We need the biaxial strain in the (110) plane that brings the density of W (bcc) to 19.80 g/cm³, within 0.02 g/cm³. Runs are made with PBEsol in GPAW 26.7.0. Runs are possible at -1.5, -1, -0.5 and 0 % only.

Start at 0 %. Result: 19.47 g/cm³. It is known that stretching a crystal usually lowers its density. The value is too low, so -1 % is the next setting. It gives 19.69 g/cm³. A straight line through the last two runs reaches the target at about -1.50 %. The nearest available setting is -1.5 %. It gives 19.80 g/cm³. That meets the target of 19.80 g/cm³ within the tolerance. No further runs are needed.